### Biaxial strain in the (001) plane required for a given density of Al2SiO5 (Pnnm)

The objective is a density of 3.08 g/cm³ for Al2SiO5 (Pnnm), to within 0.01 g/cm³, by adjusting the biaxial strain in the (001) plane. Each run is a PBE calculation in VASP. Only the following settings can be evaluated: -2.25, -1.5, -0.75 and 0 %.

At -1.5 %, the initial run gives 3.12 g/cm³. With the result too high, the next setting is chosen on the side indicated by physics: stretching a crystal usually lowers its density. The run at 0 % returns 3.05 g/cm³.

The linear estimate based on the last two runs is approximately -0.64 %. The closest setting that can be used is -0.75 %, and it yields 3.08 g/cm³. The target of 3.08 g/cm³ is met at -0.75 %, with 3.08 g/cm³, after three runs.

A summary of the runs, arranged in the order in which they were made, is given in the following table.

| strain (%) | density (g/cm³) |
|---|---|
| -1.5 | 3.12 |
| 0 | 3.05 |
| -0.75 | 3.08 |